Here we look for the biaxial strain in the (001) plane at which the volume per atom of ErNi4Ag (F-43m) equals 13.261 Å³, within 0.010 Å³, based on PBEsol calculations in VASP. Runs are available only at the following settings: -1.5, -1, -0.5 and 0 %.

The first run, at -0.5 %, gives 13.360 Å³. So far the result is too high. It is known that stretching a crystal usually gives it more volume, which points the search toward -1.5 %. That run gives 13.223 Å³. From a straight line through the two latest results, the target should be reached at roughly -1.22 %. At -1 %, the nearest setting available, the result is 13.293 Å³. Between -1.5 % and -1 % there is no available setting, and neither of them comes within the tolerance of the target. The target, 13.261 Å³, still lies between their two results. The closer of the pair is -1 %, at 13.293 Å³, and a straight-line estimate places the target at about -1.23 %.

The table below lists all of these runs in the order in which they were made.

```
strain (%)	volume per atom (Å³)
-0.5	13.360
-1.5	13.223
-1	13.293
```